# Finding the biaxial strain in the (0001) plane that gives CoNiO2 (R-3m) a chosen density

The task is to find the biaxial strain in the (0001) plane at which CoNiO2 (R-3m) has a density of 6.264 g/cm³, within 0.020 g/cm³. Calculations with r2SCAN, run in the unnamed code, provide the answer. The available runs cover 0, +1.2, +2.4 and +3.6 % and nothing in between.

A first run at 0 % returns 6.598 g/cm³. So far the result is too high, and stretching a crystal usually lowers its density. That points the search toward +1.2 %, where the value becomes 6.480 g/cm³. A linear estimate from the last two results points to about +3.4 %. We run the nearest available setting, +3.6 %, and get 6.254 g/cm³. The value meets the target of 6.264 g/cm³ within the tolerance. The search is complete after three runs.